The aim is a crystal among 9 crystals that contain germanium whose band gap is 4.0 eV, within 0.2 eV. The band gap is obtained with optB88-vdW in CP2K 2026.2 for one candidate after another. Structures used here come from an earlier relaxation with PBE. The candidates and their known mean atomic masses are:

```json
[
  {"candidate": "NiPtSiGe (P2_1/m)", "mean atomic mass (u)": 88.6},
  {"candidate": "SiGe4 (C2/m)", "mean atomic mass (u)": 63.7},
  {"candidate": "TiGe2O6 (C2)", "mean atomic mass (u)": 32.1},
  {"candidate": "GeO2 (P4_12_12)", "mean atomic mass (u)": 34.9},
  {"candidate": "Si3Ge3N8 (R3)", "mean atomic mass (u)": 29.6},
  {"candidate": "Si2Ge (Cm)", "mean atomic mass (u)": 42.9},
  {"candidate": "Ge3N4 (P31c)", "mean atomic mass (u)": 39.1},
  {"candidate": "SiGeO4 (P2_1)", "mean atomic mass (u)": 27.5},
  {"candidate": "MgGeN2 (Ima2)", "mean atomic mass (u)": 31.2}
]
```

For crystals that contain germanium, earlier results link the mean atomic mass to the band gap: where the mean atomic mass is higher, the band gap is mostly smaller. The choice of candidates follows this.

The first candidate is NiPtSiGe, with a band gap of 0.0 eV. Since the value is below the target, Si2Ge is chosen for its lower mean atomic mass of 42.9 u. Its result is 0.5 eV. With the value too low, the next candidate is SiGeO4, with a lower mean atomic mass (27.5 u). It yields 3.9 eV. This crystal satisfies the target, and no further candidates are needed.